This section records a search for the biaxial strain in the (100) plane at which the volume per atom of WMoTe2S2 (Cm) equals 21.178 Å³ to within 0.030 Å³. All runs used LDA in GPAW 26.7.0. Only the settings -0.75, 0, +0.75 and +1.5 % are open to calculation here.

My first run was at 0 %, and the result is 21.009 Å³. So far the value is too low. Since stretching a crystal usually gives it more volume, I moved to +0.75 %, which gives 21.196 Å³. With this result the search is finished, after two runs in total. An interpolation between the runs gives about +0.678 % for exactly 21.178 Å³.